Runs with revPBE in the unnamed plane-wave code are used to determine the volume per atom at which Sb (fcc) has a pressure of -4.6 GPa, within 0.5 GPa. The settings open to calculation are limited to 24.547, 29.01, 30.126 and 31.241 Å³.

The first run, at 29.01 Å³, gives -1.9 GPa. At this stage the result is too high. It is known that a smaller volume means a higher pressure, so the search moved to 30.126 Å³, which gave -3.4 GPa.

The last two runs, joined by a straight line, reach the target at approximately 31.0 Å³. The next run is therefore at 31.241 Å³, which gives -4.7 GPa. This meets the target within the tolerance, so the search is complete after three runs.